A target Debye temperature of 328 K, with a tolerance of 6 K, is set for HfC (rock salt). The required share of C replaced by N is located by calculations with CHGNet 0.3.0 in the chgnet package. No settings other than 0, 25, 50, 75 and 100 % can be used for runs.

The search is started at 0 %, where 383 K is obtained.

The first run was made at one end of the available settings, and its value was too high. Only settings on one side remain, so 25 % was run next. It gave 381 K.

As the last step fell short, the search continues in the same direction at 75 %, where 326 K is found.

This is within the tolerance, and the search ends after three runs.

Interpolation between the runs places exactly 328 K at about 73.2 %.